**Finding the biaxial strain in the (0001) plane that gives HgAs2O6 (P-31m) a chosen band gap**

At which biaxial strain in the (0001) plane does the band gap of HgAs2O6 (P-31m) come to 2.125 eV, within 0.020 eV? This is answered with HSE06@PBE in GPAW 26.7.0. The structures used here come from an earlier relaxation with PBEsol. The calculations cover only the settings 0, +0.75, +1.5 and +2.25 %.

Starting at 0 %, the value is 2.399 eV. Too high a result at the end of the range leaves only one direction open. The first run gave such a result. The next run therefore uses +1.5 %. It yields 2.138 eV. The result is close enough to the target. The search took two runs.